The aim was to find the biaxial strain in the (001) plane at which the phonon-limited hole mobility at 300 K of GaAs (zinc blende) reached 1054.7 cm²/(V s), within 40.0 cm²/(V s). Calculations with PBEsol in Quantum ESPRESSO were used to answer this. Mobilities combine HSE06 bands (VASP) with GGA electron–phonon couplings (Quantum ESPRESSO). Runs were possible only at the following settings: -4.5, -3, -1.5 and 0 %.

Starting at 0 %, the calculated value was 404.6 cm²/(V s). The first run sat at one end of the range of settings and fell short of the target. With settings left on one side only, -1.5 % was chosen next. It gave 712.2 cm²/(V s). From the last two runs, a linear estimate placed the target near -3.2 %. The nearest available setting, -3 %, gave 1077.5 cm²/(V s). The target was reached at -3 %, with 1077.5 cm²/(V s), after three runs.

The runs are tabulated below in the order in which they were performed.

| strain (%) | hole mobility at 300 K (cm²/(V s)) |
|---|---|
| 0 | 404.6 |
| -1.5 | 712.2 |
| -3 | 1077.5 |